Search among crystals of space group Pmm2 for a target mean nearest-neighbour distance

Which of 11 crystals of space group Pmm2 has a mean nearest-neighbour distance of 2.63 Å, within 0.01 Å? Candidates were calculated one at a time with PBEsol in VASP. Each candidate's mean atomic mass, known beforehand, is given in the table below.

| candidate | mean atomic mass (u) |
|---|---|
| Al2In2AsP3 | 56.4 |
| WMoSn2S8 | 64.5 |
| MnNi6Pt | 75.3 |
| Mn2Ni3Pd2Pt | 86.7 |
| TiTaV2Si4 | 55.4 |
| AlIn5As4N2 | 77.4 |
| TaNb3Sb4 | 118.3 |
| Co3Ag3Sn2 | 92.2 |
| HfTi3C2N2 | 46.8 |
| CrFeNiPt | 90.4 |
| InCo3Au3Sn | 125.2 |

The choice was guided by earlier results for crystals of space group Pmm2, in which a higher mean atomic mass mostly went with a larger mean nearest-neighbour distance.

The first candidate was HfTi3C2N2, with a mean nearest-neighbour distance of 2.14 Å. The value was below the target. A higher mean atomic mass was needed, and TaNb3Sb4, at 118.3 u, gave 2.77 Å. Being too high, the result pointed to a lower mean atomic mass. CrFeNiPt (90.4 u) was calculated next and gave 2.42 Å. Since the value fell short of the target, Co3Ag3Sn2, with its higher mean atomic mass of 92.2 u, was taken next, giving 2.64 Å. That result was within the tolerance, and the search among the crystals ended with this one.